The aim is to set the biaxial strain in the (0001) plane so that BaSr2P2O8 (R-3m) reaches a minimum direct gap of 5.592 eV, to within 0.020 eV. Calculations with RPBE in SIESTA 5.4.2 are used for this. Before these calculations, each crystal structure had been relaxed with PBE. Runs are only possible at 0, +1.5, +3 and +4.5 %.

To begin, we take +4.5 %. This yields 5.283 eV.
The first setting was the outermost one available. Its value was too low. So the remaining choices all lie on one side. We try +3 % next and obtain 5.455 eV.
A straight line through the last two runs reaches the target at about +1.8 %. The nearest setting available is +1.5 %. It gives 5.590 eV.
The result of 5.590 eV at +1.5 % is within tolerance. That took three runs in all.

The runs above are summarised in the table that follows, in the order in which they were made.

| strain (%) | minimum direct gap (eV) |
|---|---|
| 4.5 | 5.283 |
| 3 | 5.455 |
| 1.5 | 5.590 |